Which biaxial strain in its plane brings the maximum zone-centre phonon frequency without LO shift of MoS2 (single layer) to 460.5 cm⁻¹, give or take 1.0 cm⁻¹? The calculations below, done with RPBE in SIESTA, settle it. Settings other than -2.4, -1.2, 0, +1.2 and +2.4 % could not be run, so only those values are covered.

First try: -1.2 %, which gives 456.1 cm⁻¹. The result falls short, but one point can't tell which way to move. At 0 %, the second run gives 449.3 cm⁻¹. Linearly, the last two runs point to about -2.0 %. I used -2.4 %, the nearest setting, and got 460.7 cm⁻¹. With that, the target is met within tolerance and no further runs are needed.